The pressure giving a density of 7.7 g/cm³ ± 0.1 g/cm³ for La2InAgSb4 (P-4m2) is sought. Runs are made with PET-MAD-S 1.6 in UPET 0.3.1. Calculations can be carried out at 0, 1.5, 3 and 6 GPa and at no other settings.

The search begins at 6 GPa, which gives 8.1 g/cm³.
Result so far: too high. It is known that pressure raises the density. Accordingly, 1.5 GPa was run next and gave 7.5 g/cm³.
A straight line through the last two runs reaches the target at about 3.0 GPa. The nearest available setting, 3 GPa, gives 7.7 g/cm³.
This falls within the tolerance, so no further settings were tried.